Among 15 crystals that contain bromine, the search looks for a minimum direct gap of 2.795 eV, within 0.090 eV. Each candidate is calculated in turn with LDA in VASP.

The table lists the formation energy of every candidate, taken from earlier calculations.

| candidate | structure | formation energy (eV/atom) |
|---|---|---|
| MoAsBr | R3m | −0.3710 |
| Ca2IBr3 | P-6m2 | −2.0426 |
| Cs2Ga2Br3F3 | R3m | −2.0403 |
| CsRbAl2BrCl5 | Imm2 | −1.6753 |
| Sr2IBr3 | P-6m2 | −2.0927 |
| BaSrCuBrO2 | R3m | −2.3010 |
| Cs2Pb2Br3Cl3 | Cm | −1.5761 |
| Y2BrNF2 | P-6m2 | −3.0258 |
| Cs2Al2Br3F3 | R3m | −2.2763 |
| In2IBr | Cm | −0.7493 |
| Rb4BrCl3 | Pmmm | −2.0766 |
| CsPbBr3 | Amm2 | −1.5342 |
| Cs2In2Br3F3 | R3m | −2.0588 |
| Cs2Tl2Br3F3 | R3m | −1.8793 |
| NaBrF | I4/mmm | −1.9470 |

Guide for crystals that contain bromine, from earlier results: a higher formation energy mostly comes with a smaller minimum direct gap.

For Sr2IBr3, the first candidate, the result is 2.925 eV.

Above the target. A higher formation energy is tried with Cs2Ga2Br3F3 (−2.0403 eV/atom), which gives 2.750 eV.

This crystal is the one looked for, found after two runs.